The task is to find a share of Zr replaced by Hf for ZrZnO3 (R3c). At that share of Zr replaced by Hf, the volume per atom should be 12.108 Å³, within 0.020 Å³. Calculations with SevenNet-l3i5 in SevenNet answer this. The settings at which a calculation may be performed are restricted to 0, 25, 50, 75 and 100 %.

The first run is at 75 %. It gives 11.964 Å³.
The value is below the target. The direction is not yet known. A second run at 50 % gives 12.042 Å³.
A linear estimate puts the target near 29 %. The nearest setting available is 25 %. There the result is 12.114 Å³.
The target is 12.108 Å³, and this is within the tolerance. We stop here.